# Selecting from films that contain germanium by ionisation energy

Runs with PBEsol in the unnamed code are used to find a crystal with an ionisation energy of 6.263 eV, within 0.100 eV. There are 11 films that contain germanium to choose from, and they are calculated one at a time.

The band gap of each candidate is known from earlier calculations. The table lists these values.

```
candidate          crystal structure                   film  band gap (eV)
Ge7C(010)                         Cm                  3.8 Å            0.6
Hf2CoCuGe2(11-20)                R3m                  4.1 Å            0.2
GeSn(10-10)                    P-3m1        3.7 Å, H-capped            0.4
LiGeBO4(100)                     I-4                  9.0 Å            3.4
GeO2(101)                   P4_12_12                  4.1 Å            3.6
MgSc2GeO6(010)                P2_1/c                  8.0 Å            3.0
Sc2GeTe3Se(010)                 Imm2                 11.6 Å            0.3
Cd2Ge2As3P(110)                    –  8 Å, P at the surface            0.6
GeN2(001)                       Pa-3                  9.4 Å            1.1
Ag2HgGeSe4(100)                I-42m                 14.7 Å            0.5
Ge3Pb(11-20)                    P3m1                  4.2 Å            0.4
```

For films that contain germanium, earlier results link band gap and ionisation energy. A higher value of one mostly comes with a higher value of the other. The choice of candidates follows this.

The first candidate is Ge3Pb(11-20). Its ionisation energy comes out as 4.694 eV.

This is below the target. The next crystal is GeN2(001), whose band gap of 1.1 eV is larger. It gives 4.963 eV.

This result is too low. A crystal with a larger band gap is therefore next. This is MgSc2GeO6(010), with a band gap of 3.0 eV. It gives 6.329 eV.

The target of 6.263 eV is reached within the tolerance. This crystal is the answer, found after three runs.